This section shows how to search a set of 14 crystals that contain copper for a mean nearest-neighbour distance of 2.7277 Å, within 0.0400 Å. The mean nearest-neighbour distance of each candidate is calculated in turn with r2SCAN-L in VASP.

Before we begin, we collect the known values of mean atomic mass for all candidates in a table.

```
candidate   structure  mean atomic mass (u)
CuPN2           I-42d                  30.6
Al2Cu        I4_1/amd                  39.2
Cu3AsS4         P-43m                  49.2
CaCu2Sn2         C2/m                  80.9
CuO         rock salt                  39.8
Cu3As       ReO3 type                  66.4
Cu3Pt          I4/mmm                  96.4
CdCu2GeTe4      I-42m                 102.8
Al3NiCuPt        P4mm                  66.4
NiCu3          I4/mmm                  62.3
MgCu3O4         Pm-3m                  34.9
Al3NiCuIr        P4mm                  65.9
CuCSN             R3m                  30.4
Cu2Sn3          P-3m1                  96.6
```

Earlier results for crystals that contain copper show that those with a higher mean atomic mass mostly have a larger mean nearest-neighbour distance. We use this trend to guide our choice. The first candidate is CuPN2, with a calculated mean nearest-neighbour distance of 1.7643 Å. Since the value is too low, the next candidate should have a higher mean atomic mass. We take Cu2Sn3 (96.6 u) and find 2.7057 Å. This crystal meets the target within the tolerance, which concludes the search.